Mean nearest-neighbour distance of Li4BrCl3 (Cmmm) as a function of strain along [100] under uniaxial stress

For Li4BrCl3 (Cmmm), we look for the strain along [100] under uniaxial stress at which the mean nearest-neighbour distance equals 2.5519 Å within a tolerance of 0.0009 Å. The answer is found by running PET-OMAD-S calculations in UPET at several settings. Because runs are possible only at -3, -2, -1 and 0 %, any setting outside this list lies beyond what the data set can address.

The initial run is made at 0 % and gives 2.5562 Å. The result up to here was too high. Given that stretching a crystal usually moves its atoms apart, the appropriate next setting was -2 %, and it gave 2.5455 Å. Drawing a straight line through the two most recent results puts the target at about -0.8 %. The closest setting that can be used is -1 %, which gives 2.5514 Å. As this lies within the tolerance of the target, the search ended at this point.

All of the runs discussed so far are collected in the following table, in the order in which they were made.

```
strain (%)  mean nearest-neighbour distance (Å)
0                                        2.5562
-2                                       2.5455
-1                                       2.5514
```